## Locating a crystal with a chosen transverse speed of sound among crystals of three elements

Which of 9 crystals of three elements has a transverse speed of sound of 3.843 km/s, within 0.100 km/s? We answer this by calculating one candidate at a time with r2SCAN in VASP.

Previous calculations provide the mean nearest-neighbour distance of all candidates, and we summarise them in the table that follows.

```
candidate                  mean nearest-neighbour distance (Å)
BaNbO3 (cubic perovskite)                                2.239
B2PN (P3m1)                                              1.697
CdHgS2 (P4/mmm)                                          2.746
TiNbN2 (P4/mmm)                                          2.162
Y2HfB6 (R-3m)                                            2.097
YBiO3 (P-3m1)                                            2.331
MgCdS2 (P-3m1)                                           2.663
KCdBi (P4/nmm)                                           3.246
ScNbO4 (P2/c)                                            1.944
```

Among crystals of three elements, a larger mean nearest-neighbour distance mostly goes with a lower transverse speed of sound, as earlier results show. We use this to choose which candidate to calculate.

The first calculation, for TiNbN2, gives 4.912 km/s. Since we are above the target, we move to a larger mean nearest-neighbour distance. YBiO3, at 2.331 Å, gives 2.177 km/s. The last two results, on a straight line, point to a mean nearest-neighbour distance of roughly 2.228 Å. Among those left, BaNbO3 is closest (2.239 Å). Result: 3.811 km/s. Hence this crystal is the one we set out to find, and the search ends.